**Solution: choosing the pressure that gives Ta2MoO8 (Cmm2) its wanted volume per atom**

Question: which pressure gives Ta2MoO8 (Cmm2) a volume per atom of 12.974 Å³, within 0.040 Å³? It is answered by runs with PBEsol in VASP 6.6.1. Results can be obtained for 0, 5, 10 and 15 GPa, and for no other settings.

The first run, at 0 GPa, gives 13.804 Å³. So far the result is too high, and pressure lowers the volume per atom. This points to 10 GPa as the next setting. It gives 13.217 Å³. A straight line through the last two runs reaches the target at about 14.1 GPa. The nearest available setting is 15 GPa, which gives 12.966 Å³. Since this lies within the tolerance of the target value, no further runs are needed.